At which pressure does the lattice parameter b of InCuO (Cmme) reach 8.755 Å, within 0.020 Å? Calculations with PBEsol in VASP 6.6.1 can answer this. Runs were possible at a fixed set of settings only. These were 0, 2.5, 5 and 10 GPa.

A first calculation at 0 GPa gives 8.509 Å. A value that is too low at an end of the range leaves just one direction to go. So the search moves to 5 GPa. This run gives 8.833 Å. The target lies between the results at 0 GPa and 5 GPa. So we try 2.5 GPa, which lies in between. It gives 8.745 Å. The value is within the tolerance. No further runs are needed. Exactly 8.755 Å would lie near 2.78 GPa, if we interpolate between the runs.